Selection of crystals that contain selenium by mean nearest-neighbour distance

Among 9 crystals that contain selenium, a crystal with a mean nearest-neighbour distance of 2.3257 Å within 0.0300 Å is sought. The mean nearest-neighbour distance is obtained for one candidate after another from CHGNet 0.3.0 calculations in the chgnet package. The mean atomic masses of the candidates are known beforehand and are tabulated below.

| candidate | structure | mean atomic mass (u) |
|---|---|---|
| CaTiSeO2 | Amm2 | 39.8 |
| CaZrSeO2 | Amm2 | 48.5 |
| PdSe2 | Pa-3 | 88.1 |
| SnPb3Se4 | Cmmm | 132.0 |
| RuSe2 | rutile | 86.3 |
| Al2Se3 | R-3c | 58.2 |
| MnCu2SnSe4 | Amm2 | 77.1 |
| Pb2SeS | R-3m | 131.4 |
| HfMoSe4 | P4/mmm | 98.4 |

Previous results for crystals that contain selenium suggest that a higher mean atomic mass is mostly accompanied by a larger mean nearest-neighbour distance. The next candidate is chosen on this basis.

The initial candidate is CaTiSeO2, which gives 2.1774 Å. To raise the result, the next crystal has a higher mean atomic mass: CaZrSeO2, at 48.5 u. Its calculation gives 2.3373 Å. This crystal matches the target of 2.3257 Å within the tolerance. The search ends after two runs.